At what biaxial strain in the (10-10) plane does the volume per atom of SiC (wurtzite) come to 10.55 Å³, within 0.02 Å³? Calculations with PBE+D3 in VASP provide the answer. Only a fixed set of settings could be run, namely -0.8, 0, +0.8 and +1.6 %.

At +1.6 %, the first calculation yielded 10.69 Å³. The last result was too high, and because stretching a crystal usually gives it more volume, the following run used +0.8 %. It returned 10.54 Å³. This falls within the tolerance, and the search was complete. Interpolating between the runs, exactly 10.55 Å³ would be reached at about +0.853 %.